We set out to find which biaxial strain in the (010) plane gives GaH3NF3 (Aem2) a volume per atom of 8.95 Å³, within 0.01 Å³, by calculating with r2SCAN in VASP. The calculations can only be run at a fixed set of settings, however: 0, +0.75, +1.5 and +2.25 %.

At +1.5 %, the starting point, the result is 9.12 Å³.

So far the value is too high. Since stretching a crystal usually gives it more volume, the next setting to try is 0 %, which gives 8.95 Å³. That lies within the tolerance, and no further runs are needed.